Finding a crystal with a chosen density of states near the Fermi level among crystals of space group P4/mmm that contain tungsten

This part records a search among 8 crystals of space group P4/mmm that contain tungsten for a density of states near the Fermi level of 1.02 states/eV per atom, within 0.03 states/eV per atom. Each candidate was calculated on its own with WC in SIESTA 5.4.2. Each candidate is listed below with its mean atomic mass, known in advance.

```
candidate  mean atomic mass (u)
HfFe2W                    118.5
NiW                       121.3
HfCo2W                    120.0
ReWO6                      58.3
Ta3Al5W2                  104.5
TaCo6W                     89.8
Ta3Ru5W2                  141.6
Na2TiWO6                   37.4
```

For crystals of space group P4/mmm that contain tungsten, the earlier data suggest a pattern: the mean atomic mass and the density of states near the Fermi level mostly rise together. So when I needed a higher density of states near the Fermi level, I looked at candidates with a higher mean atomic mass.

The first candidate was ReWO6. Its density of states near the Fermi level came out as 0.16 states/eV per atom. To bring the value up, I turned to a crystal with a higher mean atomic mass. That was Ta3Ru5W2, at 141.6 u, which gave 1.02 states/eV per atom. This crystal is the one I was looking for, so the search ends here.